I look among 10 crystals of four elements for one with a mean nearest-neighbour distance of 1.484 Å within 0.040 Å, calculating each candidate in turn with PBE+D3 in SIESTA. The mean atomic mass of each candidate is already known and is listed below.

```
candidate    structure  mean atomic mass (u)
Cd4SiSnO8         P2/m                    52
BaCaMg4Sb4        P2/m                    76
BaCaCl2F2          R3m                    48
SrGaSnH           P3m1                    69
RbNaH2O2            Pm                    24
K4ZnAsP            R3m                    47
Cd6TeSeS4           R3                    84
InAgTeS     I2_12_12_1                    96
AlGa2InO6           R3                    38
Ga3InAsP3         Amm2                    61
```

In earlier results for crystals of four elements, the mean nearest-neighbour distance mostly rises with the mean atomic mass, so a higher mean atomic mass points to a larger mean nearest-neighbour distance. I picked candidates on that basis. I start with BaCaCl2F2, whose mean nearest-neighbour distance comes out at 2.584 Å. That is too high, so I take a crystal with a lower mean atomic mass next: AlGa2InO6, with 38 u. It gives 1.953 Å. A linear estimate gives a mean atomic mass of about 31 u. The nearest remaining candidate is RbNaH2O2 with 24 u, and its result is 1.497 Å. So this crystal is the one I was looking for, found after three runs.